### Finding the strain along [100] under uniaxial stress at which FeCo2Sn3 (Cmmm) reaches a target volume per atom

This search targets a volume per atom of 17.53 Å³ (within 0.01 Å³) for FeCo2Sn3 (Cmmm) by varying the strain along [100] under uniaxial stress. All runs use PET-OMat-S in UPET. The settings available to me were -1, -0.5, 0, +0.5 and +1 %, and I have no results in between.

A first calculation at 0 % results in 17.58 Å³. At this point my result was too high. It is known that stretching a crystal usually gives it more volume, so the next setting I chose was -1 %, and it yielded 17.50 Å³. Following a straight line through the last two runs, the target should lie near -0.62 %. The nearest available setting, -0.5 %, gives 17.54 Å³. This is close enough to 17.53 Å³ to meet the tolerance, and I stopped there.